# Selecting from crystals that contain manganese by density

We have 10 crystals that contain manganese and want one with a density of 9.32 g/cm³, allowing 0.20 g/cm³. Calculations with PET-OMat-S in UPET are made for one candidate at a time. Each candidate's mean atomic mass is already available. The table below collects these values.

\begin{tabular}{lr}
\hline
candidate & mean atomic mass (u) \\
\hline
MnIn2FeO6 (P-6m2) & 43.6 \\
Li2MnAlO4 (Pmn2\_1) & 20.0 \\
MgTi2MnO6 (R3) & 27.1 \\
Mn2Al2GaGe (P4mm) & 51.0 \\
MnPtP (half-Heusler) & 93.7 \\
Ti2MnBe (Heusler) & 39.9 \\
Mn4GaCo2Si (P-4m2) & 54.4 \\
MnFePdSi (F-43m) & 61.3 \\
MnCoO3 (R-3) & 32.4 \\
MnP (Pnma) & 43.0 \\
\hline
\end{tabular}

A useful guide comes from earlier results for crystals that contain manganese. Those with a higher mean atomic mass mostly have a higher density, so we pick candidates with this in mind. First we calculate MnIn2FeO6 and find 5.92 g/cm³. The result is below the target. We therefore try MnPtP, with a higher mean atomic mass of 93.7 u, and obtain 9.30 g/cm³. This is the crystal we were looking for, and the search ends here after two runs.